**Finding a crystal with a wanted electronic permittivity among crystals that contain oxygen**

Which of these 13 crystals that contain oxygen reaches an electronic permittivity of 5.086, to within 0.100? To find out, we run r2SCAN calculations in the unnamed plane-wave code, one crystal after another.

From earlier calculations, the band gap of every candidate is already known:

```json
[
  {"candidate": "ZrTiO4 (I4_1md)", "band gap (eV)": 2.7},
  {"candidate": "Y2Ti2O7 (Fd-3m)", "band gap (eV)": 3.3},
  {"candidate": "Na2MoO4 (spinel)", "band gap (eV)": 4.9},
  {"candidate": "BaSrZr2O6 (I-42m)", "band gap (eV)": 4.1},
  {"candidate": "ZrO2 (Pca2_1)", "band gap (eV)": 4.4},
  {"candidate": "CuCNO (P6_3mc)", "band gap (eV)": 1.7},
  {"candidate": "CaO (rock salt)", "band gap (eV)": 4.2},
  {"candidate": "BiO2 (C2/c)", "band gap (eV)": 1.6},
  {"candidate": "InI3O9 (P6_3)", "band gap (eV)": 4.1},
  {"candidate": "ZnSiO3 (R-3)", "band gap (eV)": 4.7},
  {"candidate": "MgZn4S4O (Imm2)", "band gap (eV)": 2.2},
  {"candidate": "VAg3O4 (C2/c)", "band gap (eV)": 1.2},
  {"candidate": "BaWO4 (I4_1/a)", "band gap (eV)": 5.3}
]
```

Previous results for crystals that contain oxygen show electronic permittivity mostly decreasing as band gap increases, so the candidates are chosen with that in mind.

We start with InI3O9, which gives 3.552. Since we fell short, the next choice is MgZn4S4O, with a smaller band gap of 2.2 eV. Its result is 5.025. This is the crystal we were looking for, and the search ends here.